The task is to find, among 12 crystals of three elements, one with a formation energy of -1.3381 eV/atom within 0.1000 eV/atom. Candidates are calculated one after another using LDA in the unnamed code. The following table gives the mean nearest-neighbour distance for each candidate, as found in earlier calculations.

| candidate | structure | mean nearest-neighbour distance (Å) |
|---|---|---|
| Th2FeN3 | Immm | 2.0913 |
| TiSi5N8 | I-4 | 1.7412 |
| Ti2TaCu3 | P3m1 | 2.6141 |
| Co3RuSi8 | Cmmm | 2.2886 |
| LiAlO2 | P6_3/mmc | 1.7755 |
| Ti3SiC4 | P-43m | 1.9402 |
| Nb4GeC3 | P-43m | 2.1325 |
| Zr3HfS8 | P-4m2 | 2.5162 |
| TaAgO3 | R-3c | 2.0427 |
| Co4Ni3Cu | Pmmm | 2.3966 |
| Ti6C5N | C2/m | 2.1189 |
| NiPtGe2 | Pmn2_1 | 2.3967 |

For crystals of three elements, previous calculations suggest that the mean nearest-neighbour distance and the formation energy tend to rise together. We choose the next candidate on that basis.

We start with Ti2TaCu3. Its formation energy is calculated to be 0.1549 eV/atom. The value lies above the target, and the next choice is therefore Nb4GeC3, with a smaller mean nearest-neighbour distance of 2.1325 Å. Its result is 0.2061 eV/atom. This result for Nb4GeC3 goes against the rule of thumb, moving away from the target. The mean nearest-neighbour distance is evidently not the only factor, so the search goes on. To bring the value down, we pick a crystal with a smaller mean nearest-neighbour distance: TiSi5N8, at 1.7412 Å. This gives -1.3415 eV/atom. That is within the tolerance, so the search ends here after three runs.